For La2WS6 (R-3), the pressure giving a lattice parameter a of 6.79 Å, within 0.01 Å, is located through PBE calculations in VASP 6.6.1. Runs are possible only at 0, 1.5, 3 and 4.5 GPa.

Run 1 is at 0 GPa: 6.85 Å. The value is too high. Since pressure usually shortens the lattice parameters, the next run uses 1.5 GPa, which gives 6.79 Å. The target is met within the tolerance, which ends the search.